So here's the problem: for SnSiO4 (P-42_1m), what biaxial strain in the (001) plane gives a minimum direct gap of 2.36 eV, to within 0.01 eV? We'll work it out with r2SCAN calculations in VASP. We took the structures as relaxed with PBE and then ran the calculations on them. Runs exist for -0.75, 0, +0.75 and +1.5 %. Those are the only settings we can pick from.

Starting at +1.5 %, the result is 2.29 eV. So the opening run was at the edge of the range, and it gave too low a value. There is no room to go further out, which means every remaining candidate is on one side. We take 0 % next and get 2.40 eV. A straight line through the last two results hits the target at roughly +0.55 %. The nearest setting to that is +0.75 %, which gives 2.34 eV. The search ends without a match. Settings 0 % and +0.75 % are neighbours, and the target of 2.36 eV lies between their results, but neither result is within the tolerance. The closer of the two is +0.75 %, at 2.34 eV. Drawing a straight line between the two results, the target would be reached at about +0.50 %.